Our task is to find, among 13 crystals that contain nitrogen, a crystal whose elastic constant C11 is 448.0 GPa, within 10.0 GPa. Each candidate is calculated in turn with PET-OMAD-S, using UPET.

For each candidate, the table lists the formation energy from earlier calculations.

| candidate | formation energy (eV/atom) |
|---|---|
| B5As2P2N (R3m) | −0.1168 |
| ZrTaN2 (P-3m1) | −1.3493 |
| AlBPN (R3m) | −0.8120 |
| Zr3Sn3N8 (R3) | −0.6131 |
| ScAl2GaN4 (P3m1) | −1.2825 |
| ScAl4GaN6 (P3m1) | −1.3469 |
| HfTiRuN3 (P3m1) | −1.1585 |
| Sc4In3N7 (R3m) | −1.1095 |
| SnN3 (R-3m) | 0.6998 |
| YSc5N6 (P-3m1) | −2.0366 |
| HfN (WC type) | −1.5924 |
| Ga3AsPN (P3m1) | −0.1881 |
| Y2Sc3GaN6 (R3) | −1.5616 |

A useful guide comes from earlier results for crystals that contain nitrogen. Those with a higher formation energy mostly have a lower elastic constant C11, so we pick candidates with this in mind.

The first candidate is Sc4In3N7, and its elastic constant C11 comes out as 370.0 GPa.

The value lies below the target. Moving to a lower formation energy, we calculate HfN, whose formation energy is −1.5924 eV/atom, and get 447.4 GPa.

The search is finished, since this crystal comes close enough to 448.0 GPa. It took two runs.